Candidates from a set of 13 lanthanum vacancies are calculated in turn, with PBE in Quantum ESPRESSO, until one has a defect formation energy within 0.400 eV of 12.366 eV. Earlier calculations provide the following outward shift of the neighbours for the candidates.

| candidate | crystal structure | defect | mean outward shift of neighbours (Å) |
|---|---|---|---|
| LaYAl2O6 | R32 | La vacancy, cell of 39 atoms | 0.070 |
| LaAlO3 | I4/mcm | La vacancy, cell of 39 atoms | 0.090 |
| La2TiBiO6 | R3 | La vacancy (site 2 of 2), cell of 29 atoms | 0.344 |
| La5YO9 | P3m1 | La vacancy (site 5 of 5), cell of 44 atoms | 0.353 |
| La3YO6 | Pm | La vacancy (site 3 of 3), cell of 29 atoms | 0.296 |
| La3Al2GaO9 | P-3m1 | La vacancy (site 1 of 2), cell of 44 atoms | 0.122 |
| LaAl3Au | I4mm | La vacancy, cell of 24 atoms | -0.008 |
| LaIn3 | Cu3Au type | La vacancy, cell of 31 atoms | -0.123 |
| LaIr2 | cubic Laves | La vacancy, cell of 23 atoms | -0.052 |
| LaAu2 | Imma | La vacancy, cell of 23 atoms | 0.008 |
| LaAuGe | P6_3mc | La vacancy, cell of 23 atoms | -0.039 |
| La2Se2S | P-6m2 | La vacancy (3-fold site), cell of 34 atoms | -0.231 |
| LaNi2P2 | I4/mmm | La vacancy, cell of 24 atoms | -0.015 |

Previous results for lanthanum vacancies relate the two properties. Those with a larger outward shift of the neighbours mostly have a higher defect formation energy, and this directs the choice. Starting with the La vacancy in La3Al2GaO9, the result is 11.407 eV. This is too low, so a crystal with a larger outward shift of the neighbours is next: the La vacancy in La3YO6, with 0.296 Å. It gives 12.056 eV. This crystal fulfils the condition. The search ends after two runs.